# Matching a set shear modulus within crystals of space group Cm

Among 14 crystals of space group Cm, the search looks for a shear modulus of 44.3 GPa, within 5.0 GPa. Each candidate receives its own calculation with PET-MAD-S 1.6 in UPET.

Earlier calculations provide the mean nearest-neighbour distance of every candidate. The table shows these values.

| candidate | mean nearest-neighbour distance (Å) |
|---|---|
| TaNb3As4P4 | 2.52 |
| BaSrMg2 | 3.42 |
| Ta2NbWO6 | 2.07 |
| ZrHf3Si4C8 | 1.96 |
| Sc3AlInN5 | 2.16 |
| Be3Cd4Te6Se | 2.53 |
| Ga3In3Sb2As4 | 2.55 |
| Al6As5P | 2.43 |
| Ta4NbMoC6 | 2.20 |
| Ta5NbN6 | 2.08 |
| Hf2Ti2SeS7 | 2.46 |
| Be5HgTe6 | 2.48 |
| Ti3NbSi8 | 2.48 |
| Mg4TeS3 | 2.50 |

For crystals of space group Cm, earlier results link a larger mean nearest-neighbour distance to a lower shear modulus in most cases. The choice of the next candidate follows this trend. The search starts with Ta4NbMoC6, whose shear modulus comes out at 137.5 GPa. The result exceeds the target. The search moves to a larger mean nearest-neighbour distance and takes Ga3In3Sb2As4 (2.55 Å), which gives 28.4 GPa. The last two results, joined by a straight line, point to a mean nearest-neighbour distance of about 2.50 Å. Mg4TeS3 (2.50 Å) lies nearest and gives 18.1 GPa. With Mg4TeS3, the result drifts away from the target, so the rule based on the mean nearest-neighbour distance does not hold here. Since the value lies below the target, the search picks Al6As5P, whose mean nearest-neighbour distance of 2.43 Å is smaller. It gives 41.1 GPa. With this match, the search concludes after four runs.